So we have 11 crystals that contain aluminium to pick from. Target minimum direct gap: 2.73 eV, tolerance 0.10 eV. Calculations are HSE03 in VASP, one crystal at a time. Structures first, then these numbers. The structures were relaxed with PBEsol. For each candidate we already know the mean atomic mass. Here it is:

```
candidate,mean atomic mass (u)
BaHfAl2O6 (P2_1/m),46.6
AlInCu2O4 (P2/m),41.6
GaAlAs2 (I-42d),61.6
Al3SbAs2 (I-4m2),58.8
AlSnBrN2 (I-4m2),50.7
ScAl3O6 (R3),22.2
BaAlSiH (P3m1),48.4
Al3In2Sb2As3 (R3m),77.9
AlB2AsP2 (Imm2),30.9
Al3Sb2P (P3m1),59.2
AlGaCu2O4 (P2/m),36.0
```

In crystals that contain aluminium, earlier results link the two the other way round. A higher mean atomic mass mostly means a smaller minimum direct gap. We let that steer the choice.

Start with GaAlAs2. It comes out at 1.94 eV. The value is too low, so we move to a lower mean atomic mass. We take Al3SbAs2 (58.8 u) and get 1.74 eV. The rule of thumb didn't hold for Al3SbAs2. Its result is further from the target. The mean atomic mass alone doesn't decide it. We carry on. With the value too low, the next choice is AlSnBrN2, which has a lower mean atomic mass of 50.7 u and gives 1.36 eV. With AlSnBrN2 we drifted away from the target. So there's more to it than the mean atomic mass. Let's continue. Since the value lies below the target, we take AlInCu2O4, whose mean atomic mass is lower at 41.6 u. Its result is 2.40 eV. From the last two points, a straight line gives a mean atomic mass of roughly 38.7 u. AlGaCu2O4 is closest among the rest, at 36.0 u. We get 2.79 eV. So this is the crystal we were looking for.